Candidates among crystals that contain hafnium for a required mean nearest-neighbour distance

Among 17 crystals that contain hafnium, a crystal with a mean nearest-neighbour distance of 2.178 Å (tolerance 0.020 Å) is sought. Candidates are calculated one after the other with SevenNet-l3i5 using SevenNet.

The following table gives the mean atomic mass, already known, for every candidate.

```
candidate      structure  mean atomic mass (u)
ZrHf2O6             C222                  60.5
Ba2HfTiO6          Fm-3m                  59.7
Zr2HfC3           I4/mmm                  66.2
HfTiSn2O6           Pmm2                  56.0
HfSiGeSnO8          Imm2                  43.8
HfTa2Ge6            C222                 108.5
ZrHfTi2Pb4O12       I4mm                  69.3
HfTiNb2O8           Cmm2                  45.0
HfTi2NbO8          P-4m2                  41.3
Hf2TaC2N           P-3m1                  96.0
Ba3HfTi2O9        P4/mmm                  55.3
HfO2                Pbca                  70.2
ZrHfNb2VN5          Imm2                  57.7
ZrHfPb2O6           I4/m                  78.0
BaHfFe2O6             R3                  52.4
HfH2              I4/mmm                  60.2
HfSn3O8               Pm                  55.2
```

For crystals that contain hafnium, a larger mean nearest-neighbour distance has mostly been found together with a higher mean atomic mass in earlier results, and candidates are chosen on this basis. The first candidate is HfTiNb2O8, and its mean nearest-neighbour distance comes out as 2.039 Å. Too low a value calls for a higher mean atomic mass, and ZrHfNb2VN5, with 57.7 u, is calculated next, yielding 2.164 Å. The search is ended here, since this crystal is the one sought. It was found after two runs.